Question: at which share of O replaced by S does the density of TiO2 (rutile) reach 4.055 g/cm³, within 0.050 g/cm³? Answered by calculations with PBEsol in Quantum ESPRESSO 7.5. Runs can be made only at 0, 25, 50, 75 and 100 %.

First run, at 50 %: 3.805 g/cm³. Since the value is too low and one run cannot show the direction, the next run is at 0 %. It gives 4.275 g/cm³.

Estimate (straight line, last two runs): 23 %. Available setting closest to it: 25 %, with 4.025 g/cm³. The result lies within the tolerance around the target 4.055 g/cm³. The search stops after three runs.